Which of the crystals that contain sulfur has the wanted band gap

This search covers 15 crystals that contain sulfur. The target band gap is 0.76 eV, with a tolerance of 0.10 eV. One candidate at a time is calculated with PBE, using Elk 10.4.9. The crystal structures had been relaxed beforehand with a different method, r2SCAN. The following table gives one known value per candidate, the mean atomic mass.

```
candidate          mean atomic mass (u)
CdS (zinc blende)                 72.23
SrS (rock salt)                   59.84
CdS (rock salt)                   72.23
Hg4Te2SeS (P3m1)                 146.07
MgS (rock salt)                   28.18
CdPbSeS (Pmm2)                   107.66
ZnCd2HgS4 (P3m1)                  77.38
Sn2TeS3 (C2)                      76.87
ZrSnTeS3 (P1)                     72.29
ZnPbSeS (Pmm2)                    95.90
SnPbTeS (P4/mmm)                 121.39
Zn4Te2SeS (P3m1)                  78.47
PbS (rock salt)                  119.63
ZnS (zinc blende)                 48.72
La2SO2 (P-3m1)                    68.38
```

For crystals that contain sulfur, earlier results link mean atomic mass and band gap. When the mean atomic mass is higher, the band gap is mostly smaller. This guides the search. The first candidate is Hg4Te2SeS. Its band gap comes out at 0.00 eV. This is below the target. A lower mean atomic mass should help. SnPbTeS has a mean atomic mass of 121.39 u, and its result is 0.00 eV. The value lies below the target. So the next candidate should have a lower mean atomic mass. We take ZnPbSeS, whose mean atomic mass is 95.90 u. The result is 0.49 eV. A linear estimate from the last two results points to a mean atomic mass of about 81.85 u. The closest remaining candidate is Zn4Te2SeS, with 78.47 u. Its result is 0.49 eV. Since the result is too low, the next candidate has a lower mean atomic mass. It is CdS (zinc blende), whose mean atomic mass is 72.23 u. The calculation gives 1.10 eV. This is above the target. A higher mean atomic mass should help. ZnCd2HgS4 has a mean atomic mass of 77.38 u, and its result is 0.67 eV. This crystal meets the target within the tolerance. No further candidates are needed.